Which pressure gives AlBiO3 (cubic perovskite) the wanted band gap

For AlBiO3 (cubic perovskite), the pressure is varied until the band gap reaches 1.443 eV, within 0.006 eV. Each value comes from PBEsol+D3 in PySCF 2.15.1. Structure relaxation was done earlier, with PBEsol. Only the settings 0, 2, 4, 6 and 8 GPa are available for runs.

At 0 GPa, the calculation gives 1.377 eV. 2 GPa is tried next and gives 1.410 eV. It was the only direction left, because the first run used an extreme setting and its value was too low. A linear estimate from the last two points puts the target near 4.0 GPa. We run at 4 GPa, the closest setting, and get 1.442 eV. The result lies within the tolerance, and the search ends after three runs.